## Choosing one of the crystals that contain aluminium by its longitudinal speed of sound

I tried to identify which of 16 crystals that contain aluminium has a longitudinal speed of sound matching 8.626 km/s within 0.200 km/s. For this I ran r2SCAN calculations in the unnamed code, one candidate at a time.

Since the mean atomic mass was already available for all candidates, I collected it in this table.

| candidate | structure | mean atomic mass (u) |
|---|---|---|
| Al4Ni3Ru | Im-3m | 48 |
| Ti3Al2W3 | R32 | 94 |
| Al4Co2CuRu | I4/mmm | 49 |
| Al2NiRh | P4/mmm | 54 |
| YAlO3 | R32 | 33 |
| Ti3AlC2 | P6_3/mmc | 32 |
| BaAlGa | P-6m2 | 78 |
| Al3CoAg | P3m1 | 50 |
| MnAlNiRh | Pmmm | 61 |
| TiAlCu | I4mm | 46 |
| AlPO4 | I-4 | 20 |
| Sc3AlGaInN6 | Cm | 36 |
| AlIn2BP4 | Cm | 49 |
| Ca2AlRuO6 | Fm-3m | 30 |
| AlCu2Pt | I-4m2 | 87 |
| AlGa3In2Sb6 | P3m1 | 100 |

My choice was guided by a trend in earlier results for crystals that contain aluminium: those with a higher mean atomic mass mostly have a lower longitudinal speed of sound.

The first candidate I calculated was MnAlNiRh, and its longitudinal speed of sound came out as 6.129 km/s.

The value was too low. I therefore picked Ca2AlRuO6, with a lower mean atomic mass of 30 u, and got 8.545 km/s.

This crystal matches the target of 8.626 km/s within the tolerance, which ended my search.